### Target band gap in crystals that contain gallium: a candidate search

The search is for a crystal among 14 crystals that contain gallium whose band gap is 2.333 eV within 0.100 eV. Calculations with LDA in Quantum ESPRESSO are done for one candidate at a time. For each candidate, mean nearest-neighbour distance is already known from earlier calculations and is listed here:

<table>
<tr><th>candidate</th><th>mean nearest-neighbour distance (Å)</th></tr>
<tr><td>Ga4As3P (P-43m)</td><td>2.38</td></tr>
<tr><td>GaBPN (P-6m2)</td><td>1.83</td></tr>
<tr><td>AlGa3O6 (R3)</td><td>1.89</td></tr>
<tr><td>ScGa3 (Cu3Au type)</td><td>2.83</td></tr>
<tr><td>SrGaGeH (P3m1)</td><td>2.09</td></tr>
<tr><td>Y6GaPbBC (P4mm)</td><td>2.59</td></tr>
<tr><td>GaAlN2 (R-3m)</td><td>2.04</td></tr>
<tr><td>GaN (rock salt)</td><td>2.09</td></tr>
<tr><td>Ba2GaInO4F2 (I4/mmm)</td><td>2.15</td></tr>
<tr><td>ScZnGaO4 (R3m)</td><td>1.94</td></tr>
<tr><td>ScGaN2 (P3m1)</td><td>1.96</td></tr>
<tr><td>AlGaIn2Te4 (I222)</td><td>2.84</td></tr>
<tr><td>Mn2CrGaN (P4/mmm)</td><td>2.00</td></tr>
<tr><td>YGaN2 (P3m1)</td><td>2.00</td></tr>
</table>

The choice was guided by a trend seen in earlier results for crystals that contain gallium: a larger mean nearest-neighbour distance mostly comes with a smaller band gap.

AlGa3O6 was calculated first and gives 3.614 eV. This is too high, so a crystal with a larger mean nearest-neighbour distance is taken next: Ba2GaInO4F2, with a mean nearest-neighbour distance of 2.15 Å. It gives 1.405 eV. A linear estimate from the last two results places the target near a mean nearest-neighbour distance of 2.04 Å. The closest remaining candidate is GaAlN2, at 2.04 Å, which gives 2.346 eV. This crystal is thus the one that was sought, found after three runs.